We have 12 crystals that contain caesium. We want one with a band gap of 1.706 eV, give or take 0.200 eV. Each candidate is calculated separately with r2SCAN in GPAW 26.7.0. First, the known values. Earlier calculations give each candidate's formation energy, as listed here.

| candidate | structure | formation energy (eV/atom) |
|---|---|---|
| CsSnICl2 | P4/mmm | -1.47 |
| Cs2Y2Hg2Se3S3 | Cm | -1.51 |
| Cs6S2ICl | P-6m2 | -1.43 |
| CsZn4P3 | P4/mmm | -0.42 |
| Cs2NaLaCl6 | P4/mmm | -2.43 |
| Cs5NaSe3 | P-62m | -1.16 |
| Cs3CuGe4 | Pmmn | -0.26 |
| Cs3Sr | Cu3Au type | 0.14 |
| Cs2Pd3Se4 | Fmmm | -0.86 |
| Cs2HgPbBr6 | P4/mmm | -1.45 |
| CsKHfH6O6 | R3 | -1.77 |
| Cs2SnBr5Cl | I4mm | -1.62 |

Here is a rule of thumb for crystals that contain caesium. When the formation energy is higher, the band gap is mostly smaller. Earlier results support this, and we use it to choose.

The first candidate is Cs6S2ICl. Its band gap comes out at 2.184 eV.

The result is too high, so the next formation energy should be higher. Cs5NaSe3 has -1.16 eV/atom. It gives 1.590 eV.

This meets 1.706 eV within the tolerance. So the search has found its crystal.